The longitudinal speed of sound of 11 crystals that contain sulfur is calculated one by one with MACE-MPA-0 in MACE 0.3.16 until one comes within 0.100 km/s of 2.514 km/s. For every candidate, the mean atomic mass is known in advance. The values are as follows.

```
candidate   structure  mean atomic mass (u)
Na2GaInS4         I-4                 44.85
Mg3Cd3Se5S       P31m                 69.76
Zn2HgSeS2        P3m1                 79.07
Mg2ZnCdS4          Pm                 44.33
ZnPb2Se2S          Cm                111.63
Cs4TeS           R-3m                115.22
Mg2Cd2SeS3       Amm2                 56.07
CuSiAsS           R3m                 49.65
MgCuSeS          P3m1                 49.72
Yb4S3O          Pm-3m                100.55
LuYS3             R32                 72.01
```

Since earlier results for crystals that contain sulfur show that those with a higher mean atomic mass mostly have a lower longitudinal speed of sound, the mean atomic mass of each candidate offered a guide to where its longitudinal speed of sound would lie.

The search starts with LuYS3, which gives a longitudinal speed of sound of 4.664 km/s. This is too high, so a crystal with a higher mean atomic mass is next: Cs4TeS, whose mean atomic mass is 115.22 u. It gives 2.495 km/s. The search ends here, as this crystal is the one that was looked for.